The target is a density of 3.37 g/cm³, within 0.07 g/cm³. There are 9 crystals that contain indium to choose from. Each is calculated in turn with GFN1-xTB in tblite.

The candidates and their known mean atomic masses are listed below.

\begin{tabular}{lr}
\hline
candidate & mean atomic mass (u) \\
\hline
In7SbAs2P4 (Cm) & 85.66 \\
Al4GaInAs4P2 (Pmm2) & 54.51 \\
In6P5N (P31m) & 71.48 \\
AlGa2InSbAs3 (Pmm2) & 78.47 \\
Al2Ga2InP5 (Cm) & 46.31 \\
GaIn3AsN3 (P3m1) & 66.39 \\
In3BAs4 (R3m) & 81.87 \\
In4AsP3 (Pmm2) & 78.39 \\
AlIn3P4 (I2\_12\_12\_1) & 61.92 \\
\hline
\end{tabular}

We choose candidates using a trend in earlier results for crystals that contain indium. In these, the density is mostly higher when the mean atomic mass is higher.

The search begins with In3BAs4. Its density is 5.68 g/cm³. Too high. A crystal with a lower mean atomic mass is next. Al2Ga2InP5 has 46.31 u and gives 3.41 g/cm³. This crystal is the one we looked for. The search ends here.